## Matching a target minimum direct gap within crystals that contain bismuth

This report follows a search among 13 crystals that contain bismuth. The target is a minimum direct gap of 0.5 eV within 0.1 eV, and we calculate each candidate with PBE in Quantum ESPRESSO 7.5. These calculations start from structures that we relax beforehand with PBE+D3(BJ). For every candidate, the mean atomic mass is known in advance. The table lists it.

| candidate | structure | mean atomic mass (u) |
|---|---|---|
| CuBiCl4 | C2/m | 69 |
| LiBiI4 | C2/m | 121 |
| LiBiBr4 | C2/m | 89 |
| Bi2Te3 | R-3m | 160 |
| BiIO | P4/nmm | 117 |
| AuBiH4O4 | P2/m | 47 |
| YBiTe3 | R3m | 136 |
| Bi2Se3 | R-3m | 131 |
| Bi2TeSe2 | R-3m | 141 |
| AlBiO3 | cubic perovskite | 57 |
| BiSbTeSe2 | R3m | 123 |
| VBiC2 | R3m | 71 |
| AlBiO3 | P4mm | 57 |

For crystals that contain bismuth, earlier results show that the minimum direct gap mostly falls as the mean atomic mass rises, with a higher mean atomic mass giving a smaller minimum direct gap. This steers the search.

1. First we calculate VBiC2 and obtain 0.7 eV.
2. Too high. We therefore turn to LiBiBr4, whose mean atomic mass is higher at 89 u, and obtain 2.5 eV.
3. This time the rule of thumb fails: LiBiBr4 moves the result away from the target. We keep in mind that mean atomic mass is not all that counts and go on. We are above the target and move to a higher mean atomic mass: Bi2TeSe2, at 141 u, yields 0.5 eV.

The result identifies this crystal as the one sought, which completes the search.